Using the unnamed code with r2SCAN, we determine the pressure at which the electronic permittivity of Mg2SiGeN4 (Pc) comes to 4.344, allowing a tolerance of 0.004. Runs are limited to 0, 2.5, 5 and 10 GPa, and no intermediate settings are available.

We begin at 5 GPa, which gives 4.298. This is too low, and a single run does not show which way to go, so a second run is made at 10 GPa. It gives 4.262.

A straight line through the last two runs reaches the target at about -1.4 GPa. The nearest available setting is 0 GPa, which gives 4.343. With this, the target of 4.344 is met within the tolerance, and the search stops here.